Finding the biaxial strain in the (100) plane for a target volume per atom in BaLi4MgSi2 (Pmm2)

We look for the biaxial strain in the (100) plane that brings the volume per atom of BaLi4MgSi2 (Pmm2) to 19.17 Å³ (tolerance 0.05 Å³), calculating with LDA in SIESTA. Runs are restricted to -3.6, -2.4, -1.2 and 0 %, and no other settings can be requested.

A first run at 0 % yields 19.88 Å³. Stretching a crystal usually gives it more volume. With the value so far too high, the search continues at −1.2 %, which yields 19.51 Å³.

A straight line through the last two runs reaches the target at about −2.3 %. The nearest available setting is −2.4 %, which gives 19.15 Å³. That is close enough to the target of 19.17 Å³, and no further runs are needed.